We seek the biaxial strain in the (0001) plane at which Si3Ge6Sn5 (R3m) attains a volume per atom of 25.577 Å³ to within 0.030 Å³, determining it through PBEsol calculations in VASP 6.6.1. Because runs can be performed only at -1.5, -1, -0.5 and 0 %, the discussion that follows is confined to these settings.

The opening run is made at -0.5 % and returns 25.988 Å³. The result so far was too high, and since stretching a crystal usually gives it more volume, the next run used -1.5 %, which gave 25.585 Å³. This value is within the tolerance of the target, so no further runs were needed, and the search was complete after two runs.